We looked for the strain along [100] under uniaxial stress that brings the band gap of AlGa2InAs4 (Pm) to 1.73 eV (tolerance 0.01 eV), calculating with PBE0@PBE in GPAW. Relaxation of the structures had been done with r2SCAN ahead of these runs. We can carry out calculations at -1.5, -0.75, 0, +0.75 and +1.5 %, and at no other settings.

The first run, at 0 %, gives 1.61 eV. That is too low, and one run does not show which way to go, so we tried -0.75 % next, which gives 1.67 eV. Drawing a straight line through the last two results suggests about -1.50 %. The nearest setting we can use is -1.5 %, giving 1.73 eV. That meets the tolerance, and the search finishes after three runs.

For reference, the table below gives every run in the order it was made.

| strain (%) | band gap (eV) |
|---|---|
| 0 | 1.61 |
| -0.75 | 1.67 |
| -1.5 | 1.73 |